# Which of the crystals of space group Cmmm reaches a wanted maximum zone-centre phonon frequency without LO shift

Here I try to find, out of 14 crystals of space group Cmmm, one whose maximum zone-centre phonon frequency without LO shift is 667 cm⁻¹ within 20 cm⁻¹. Each candidate is calculated separately with PBEsol in the unnamed code. The mean nearest-neighbour distance of each candidate is known from earlier calculations and is listed below.

```
candidate,mean nearest-neighbour distance (Å)
W2MoS9,2.32
Zr3GeO8,1.99
InBiF4,2.33
Al4Ni3Ag,2.52
AlWS4,2.34
Y3TiN4,2.28
VRu2WO8,1.93
AuBiF4,2.28
In3Ni2Ag,2.64
Sc3AlN4,2.17
Al7Ru,2.73
Ba3Ti2TaO9,2.15
YSc4GaN6,2.22
CuRuMo2,2.66
```

In earlier results for crystals of space group Cmmm, the maximum zone-centre phonon frequency without LO shift mostly falls as the mean nearest-neighbour distance rises, so a larger mean nearest-neighbour distance points to a lower maximum zone-centre phonon frequency without LO shift. I picked candidates on that basis.

I start with In3Ni2Ag, whose maximum zone-centre phonon frequency without LO shift comes out at 236 cm⁻¹. To bring the value up, I pick Zr3GeO8, with a smaller mean nearest-neighbour distance (1.99 Å), and get 777 cm⁻¹. A straight line through the last two results puts the target at a mean nearest-neighbour distance of about 2.12 Å. Of the remaining candidates, Ba3Ti2TaO9 comes nearest (2.15 Å), and it gives 680 cm⁻¹. With this result, the search is complete. This is the crystal I was after.